**Finding the biaxial strain in the (001) plane that gives ZrHf2TiN4 (Cm) a desired strain normal to the plane**

We ask at which biaxial strain in the (001) plane the strain normal to the plane of ZrHf2TiN4 (Cm) reaches -0.9 %, within 0.2 %, and answer this with PET-MAD-S 1.6 calculations in UPET 0.3.1. Runs are available at -3, -1.5, +1.5 and +3 % and at no other settings.

The first run, at -3 %, gives 2.1 %.

The value so far is too high. Since a crystal that is stretched in a plane usually gets thinner across it, the next run moved to +1.5 %, which gave -1.0 %.

This is within the tolerance of the target value, so the search ends here after two runs.